This search aims to identify, among 9 crystals that contain niobium, one whose formation energy equals -0.569 eV/atom within 0.100 eV/atom. The formation energy of each candidate is computed individually with PBE in VASP 6.6.1. Values of the mean nearest-neighbour distance from earlier calculations are available for all candidates and are collected below.

<table>
<tr><th>candidate</th><th>structure</th><th>mean nearest-neighbour distance (Å)</th></tr>
<tr><td>Hf3NbO8</td><td>Amm2</td><td>2.0508</td></tr>
<tr><td>TiNbGe4</td><td>F222</td><td>2.6512</td></tr>
<tr><td>NbCo2Ni</td><td>P4/mmm</td><td>2.5060</td></tr>
<tr><td>Nb2FeCoS2</td><td>Pm</td><td>2.3498</td></tr>
<tr><td>HfNb2MoN4</td><td>Cm</td><td>2.1896</td></tr>
<tr><td>LaNbO4</td><td>P-4m2</td><td>2.1594</td></tr>
<tr><td>NbMo2Ge6</td><td>C222</td><td>2.6571</td></tr>
<tr><td>TiTa2NbO8</td><td>Pmmm</td><td>2.0155</td></tr>
<tr><td>TiTa3NbC5</td><td>Imm2</td><td>2.2134</td></tr>
</table>

For crystals that contain niobium, the formation energy is mostly higher where the mean nearest-neighbour distance is larger, according to earlier results. This relation informs the selection.

1. For Hf3NbO8, the first candidate, the result is -3.203 eV/atom.
2. This is below the target, so a crystal with a larger mean nearest-neighbour distance is taken next. The choice is NbCo2Ni, whose mean nearest-neighbour distance is 2.5060 Å, and it gives 0.075 eV/atom.
3. A linear estimate through the last two points indicates a mean nearest-neighbour distance of about 2.4166 Å for the target. The remaining candidate nearest to this is Nb2FeCoS2, at 2.3498 Å, which gives -0.413 eV/atom.
4. As the value is too high, a candidate with a smaller mean nearest-neighbour distance is selected, namely TiTa3NbC5, with 2.2134 Å. Its result is -0.723 eV/atom.

This concludes the search without a suitable crystal. The computed values, read together with the search rule, indicate that the wanted mean nearest-neighbour distance lies between 2.2134 Å and 2.3498 Å. The list of untried candidates contains none in that range. The nearest result was -0.723 eV/atom, found for TiTa3NbC5.